Search among 13 crystals that contain gallium for one with a maximum zone-centre phonon frequency without LO shift of 406.04 cm⁻¹, with a tolerance of 20.00 cm⁻¹. The maximum zone-centre phonon frequency without LO shift of each candidate is calculated in turn, with r2SCAN in VASP.

Known mean atomic mass for all candidates:

```
candidate            mean atomic mass (u)
Al3GaSb2As2 (Pm)                    68.00
Al2GaN3 (P4/nmm)                    27.62
Ga4Sb3N (P-43m)                     82.27
ScAl2GaN4 (P-42m)                   28.08
Ga4SbAsP2 (R3m)                     67.19
Al2GaSb3 (I-4m2)                    81.49
Ga3SbAs2 (P3m1)                     80.13
GaIn3N4 (Pm)                        58.78
Al2Ga2SbAs3 (Pm)                    67.49
GaAlN2 (P4/mmm)                     31.18
GaAg (CsCl type)                    88.80
ZrGa (WC type)                      80.47
Al2GaIn3Sb6 (P-4m2)                 99.89
```

Earlier results for crystals that contain gallium show that those with a higher mean atomic mass mostly have a lower maximum zone-centre phonon frequency without LO shift. This guides the choice among the candidates.

GaIn3N4 is calculated first and gives 624.14 cm⁻¹.

Above target, so the next pick is Ga4Sb3N, whose mean atomic mass, 82.27 u, is higher. Result: 411.89 cm⁻¹.

Found it. This crystal meets the tolerance after two runs.